GeP (single layer): the minimum direct gap as a function of the biaxial strain in its plane

At which biaxial strain in its plane does the minimum direct gap of GeP (single layer) reach 1.845 eV, within 0.007 eV? Calculations with WC in Quantum ESPRESSO 7.5 are used to find out. Prior to the calculations, each structure was relaxed using LDA. Results can be obtained at 0, +0.75, +1.5 and +2.25 %, but not at intermediate settings.

At 0 %, the starting point, the result is 1.862 eV. A value too high at the extreme setting leaves settings on one side only. Of these, +0.75 % comes next. Its result is 1.844 eV. This meets the tolerance. The search is complete.